## Screening crystals that contain yttrium for a target formation energy

Which of 8 crystals that contain yttrium has a formation energy of -0.338 eV/atom, within 0.050 eV/atom, is determined by calculating the formation energy of one candidate at a time with PBEsol in Quantum ESPRESSO 7.5. The mean atomic mass of each candidate is already known and is listed below.

```
candidate      structure  mean atomic mass (u)
YSc2In2N5           Immm                  47.8
YTlCdN2             Pmm2                  86.7
Y2Sc2AlN5           R-3m                  36.5
YScAl2N4            P2/m                  30.5
Y2MgGeSb          Pmc2_1                  79.3
YSc2Ga4InN8        I-4m2                  42.8
YVSe4           I4_1/amd                  76.0
YSc3Ga3In2Sb9       P31m                  97.7
```

Earlier results for crystals that contain yttrium show that those with a higher mean atomic mass mostly have a higher formation energy. This guides the choice of candidates. For the first candidate, Y2MgGeSb, the formation energy comes out as -0.821 eV/atom. Since the value falls short of the target, the search moves to a higher mean atomic mass and takes YSc3Ga3In2Sb9 (97.7 u). Its result is -0.318 eV/atom. With this result the target of -0.338 eV/atom is met within the tolerance, and the search among the crystals ends here.